The aim is to find the share of Hf replaced by Ti at which ZrHf3S8 (P2/m) has a lattice parameter b of 3.587 Å, within 0.010 Å. The lattice parameter b is calculated with PBE+D3(BJ) in GPAW 26.7.0. The settings at which a run can be performed are 0, 33.3, 66.7 and 100 %, and no intermediate values are available.

Run 1 is made at 33.3 %. Result: 3.559 Å.
Since the value is too low and its dependence on the setting is not yet known, a second run is made at 0 %. It gives 3.613 Å.
Neither 0 % nor 33.3 % reaches the tolerance, although the target of 3.587 Å lies between their results and the two settings are neighbours. The search therefore ends without a match. Closest: 0 %, with 3.613 Å. By linear interpolation, the target would be reached at about 16 %.